Among 11 crystals that contain magnesium, one with a formation energy of -1.550 eV/atom, within 0.060 eV/atom, was sought by calculating candidates in sequence with SIESTA and PBE. Earlier calculations give the volume per atom for every candidate, as shown below.

```
candidate        structure  volume per atom (Å³)
MgMnS2                  Cm                  18.2
MgAg4Sn              F-43m                  20.3
BaMgBi2Sb2              Cm                  34.3
MgTi             CsCl type                  19.0
MgSe           zinc blende                  27.6
Mg2HfTiO6           P4/mmm                  12.5
Mg3CdSi2Ge2N8           P1                  12.0
MgZnCd2O4               Pm                  14.6
SrMgCuAs2             P3m1                  23.3
MgCdCu4Si2Se8           Pm                  23.1
MgZn2CdO4             P3m1                  13.5
```

Earlier results for crystals that contain magnesium show that those with a larger volume per atom mostly have a higher formation energy, and I used this to guide the choice. I began with BaMgBi2Sb2, which gave -0.318 eV/atom. As the result was above the target, the next candidate needed a smaller volume per atom. SrMgCuAs2, with 23.3 Å³, gave -0.640 eV/atom. With the result too high, a smaller volume per atom was called for, and MgZnCd2O4 (14.6 Å³) came next, giving -1.523 eV/atom. That places the crystal within the tolerance, and the search among the candidates ended there.